# The biaxial strain in the (111) plane at which Li2Se (antifluorite) reaches the target c-axis lattice thermal conductivity at 300 K

The task is to determine the biaxial strain in the (111) plane that brings the c-axis lattice thermal conductivity at 300 K of Li2Se (antifluorite) to 10.07 W/(m K) ± 0.20 W/(m K), by calculations with PET-OMat-S in UPET 0.3.1. The accessible settings are limited to -2, -1, +1 and +2 %.

The search begins at -1 %, which gives 9.28 W/(m K).
The value is below the target, but the direction of change is not yet known. At -2 %, a second run gives 9.97 W/(m K).
The target was 10.07 W/(m K). This result is within the tolerance, so no further run is needed.